This section determines the biaxial strain in the (001) plane at which the c-axis phonon-limited resistivity at 300 K of IrO2 (rutile) reaches 13.1 μΩ cm, within 0.2 μΩ cm. The answer is obtained from PBEsol calculations in the unnamed plane-wave code. The available runs are restricted to the settings 0, +0.8, +1.6 and +2.4 %.

The search starts at +0.8 %, where the result is 12.2 μΩ cm. As the value is too low and its dependence on the setting is not yet known, the next run is placed at 0 %. It gives 11.3 μΩ cm.

Drawing a straight line through the two most recent results gives about +1.60 % for the target. The run at +1.6 %, the nearest available setting, gives 13.1 μΩ cm. This meets the target within the tolerance, and the search is concluded.